## Search over biaxial strain in the plane normal to [001] for a target pressure of Mg2Sn (Fm-3m)

At which biaxial strain in the plane normal to [001] does the pressure of Mg2Sn (Fm-3m) come to 0.9 GPa, to within 0.1 GPa? Calculations with LDA in the unnamed plane-wave code are used to find out. Permitted settings for the runs: -3, -1.5, -1, -0.5, +2.5 and +3 %.

The search starts at +3 %, with a result of -1.5 GPa. Given that the present value is too low and that stretching a crystal lowers the pressure in it, the appropriate next setting is -0.5 %. It gives 0.3 GPa.

The linear estimate is -1.67 %. The next run is therefore at -1.5 %, and it gives 0.9 GPa. The deviation from the target is within the tolerance, which ends the search.